At which biaxial strain in the (0001) plane does the effective hole mass of In4Te2SeS (P3m1) come to 0.194 mₑ, within 0.005 mₑ? Calculations with r2SCAN, run in VASP 6.6.1, are used to find out. Structural relaxation was carried out separately, with PBE+D3(BJ), before these values were calculated. Results can only be obtained for -1.5, -0.75, 0, +0.75 and +1.5 %.

The first run, at +1.5 %, gives 0.127 mₑ. A value below the target from the first run, taken at an end of the range, leaves only one direction open. Next in that direction is +0.75 %, with a result of 0.152 mₑ. On a linear estimate from the two latest runs, the target lies near −0.51 %. The nearest setting is −0.75 %, giving 0.195 mₑ. That is close enough to the target of 0.194 mₑ, and the search stops after three runs.